Screening crystals of four elements for a target value of the bulk modulus

Among 10 crystals of four elements, one is sought whose bulk modulus equals 293.0 GPa within 9.0 GPa. The candidates are calculated one after the other with PET-OMAD-S in UPET. Earlier calculations give the following values of mean nearest-neighbour distance for the candidates.

```
candidate,mean nearest-neighbour distance (Å)
Ga3InAsP3 (P3m1),2.3948
KLaAsCl (R3m),3.0395
BeAg2SnSe4 (I-42m),2.3765
Y3ZnTlP4 (P-43m),2.6163
GaInBiAs (Pmm2),2.6078
SrLaCu4Si4 (Cmmm),2.5513
Ta4NbVN6 (P-6),2.0625
HfTi5CN5 (P3m1),2.1229
AlInBiAs (Pmm2),2.6078
V12CdHgGe2 (Fm-3),2.3727
```

The choice is guided by earlier results for crystals of four elements: where the mean nearest-neighbour distance is larger, the bulk modulus mostly takes a smaller value.

The search begins with AlInBiAs. Its bulk modulus is calculated to be 47.0 GPa.

The value is too low. Taking Ta4NbVN6 next, whose mean nearest-neighbour distance is 2.0625 Å and thus smaller, gives 288.0 GPa.

The search is thus complete: this crystal meets the requirement within the tolerance.